# A target formation energy and where to find it among crystals of space group Pmma

Which of these 12 crystals of space group Pmma has a formation energy of -0.39 eV/atom, within 0.08 eV/atom? The formation energy is calculated for one candidate at a time with PBE in CP2K. We have the mean nearest-neighbour distance for all candidates from earlier calculations. They are listed here.

| candidate | mean nearest-neighbour distance (Å) |
|---|---|
| NbAg | 2.780 |
| Ti2TaVMo2 | 2.709 |
| CuW | 2.639 |
| BaSrZr2O6 | 2.271 |
| HfTiGe2 | 2.702 |
| CuPdSn2 | 2.745 |
| Y2MgAlIr2 | 2.790 |
| TaNbN2 | 2.212 |
| LaAl4Co | 2.558 |
| ZrTaCu2 | 2.599 |
| CrWO6 | 1.734 |
| ZrTiCu2 | 2.608 |

For crystals of space group Pmma, the mean nearest-neighbour distance and the formation energy have mostly risen together in earlier results. So we pick candidates with that in mind. For CuPdSn2, the first candidate, the calculation gives -0.19 eV/atom. That is too high, so next is a crystal with a smaller mean nearest-neighbour distance. This is HfTiGe2, at 2.702 Å, and it gives -0.44 eV/atom. Found it after two runs. The search ends.